We want the thickness of a film with (110) faces at which Na2Se (antifluorite) has an electron affinity of 2.649 eV. A deviation of up to 0.010 eV is acceptable. The calculations use PBEsol in GPAW 26.7.0. These calculations use structures that were relaxed with r2SCAN. Only the settings 4.8, 9.7, 14.5 and 19.3 Å are open to us.

At 9.7 Å, the first run yields 2.564 eV. The value lies below the target. One point does not fix the direction. So we try 19.3 Å next, which gives 2.682 eV. The target is bracketed by 9.7 Å and 19.3 Å. A run at 14.5 Å, inside that range, gives 2.649 eV. This falls within the tolerance. No further runs are needed.